To find which of 9 crystals of four elements reaches a band gap of 2.1 eV within 0.1 eV, we ran HSE06@PBE calculations in GPAW, one candidate at a time. We did not relax the structures again. They had been relaxed earlier with r2SCAN.

The table below gives the known mean atomic mass of each candidate.

```json
[
  {"candidate": "MgZn4CdO6 (P2/m)", "mean atomic mass (u)": 41.19},
  {"candidate": "K2TaNbO6 (Pmm2)", "mean atomic mass (u)": 44.80},
  {"candidate": "Hf3Si6Ge3N16 (P1)", "mean atomic mass (u)": 40.93},
  {"candidate": "Cs4Bi2AsCl3 (Cm)", "mean atomic mass (u)": 113.09},
  {"candidate": "MgCd3HgSe5 (Cm)", "mean atomic mass (u)": 95.70},
  {"candidate": "MgZnSi2O6 (Cm)", "mean atomic mass (u)": 24.18},
  {"candidate": "GaCd2AgS4 (Pmn2_1)", "mean atomic mass (u)": 66.33},
  {"candidate": "CaMg2CdO4 (Cm)", "mean atomic mass (u)": 33.14},
  {"candidate": "KLaSiS4 (P2_1/m)", "mean atomic mass (u)": 47.76}
]
```

Earlier results for crystals of four elements showed that those with a higher mean atomic mass mostly have a smaller band gap. This guided the choice of candidates. For KLaSiS4, the first candidate, the result was 3.8 eV. Too high. The next candidate, MgCd3HgSe5, had a higher mean atomic mass of 95.70 u and came out at 1.3 eV. The value was below the target. We moved to a lower mean atomic mass and took GaCd2AgS4 (66.33 u), which gave 2.2 eV. It was within the tolerance, so this crystal was the one sought and the search stopped.